At which biaxial strain in the (10-10) plane does the band gap of AlAs (wurtzite) reach 1.51 eV, within 0.02 eV? Calculations with PBEsol in Quantum ESPRESSO answer this. Calculations are available only at the following settings: -3, -2, -1 and 0 %.

The first run, at 0 %, gives 1.60 eV.

Starting at an extreme setting gave a value above the target. The remaining candidates therefore all lie on one side, and −1 % is tried next. The result is 1.50 eV.

This lies within the tolerance of the target, so the search ends after two runs.

An interpolation between the runs gives about −0.90 % for exactly 1.51 eV.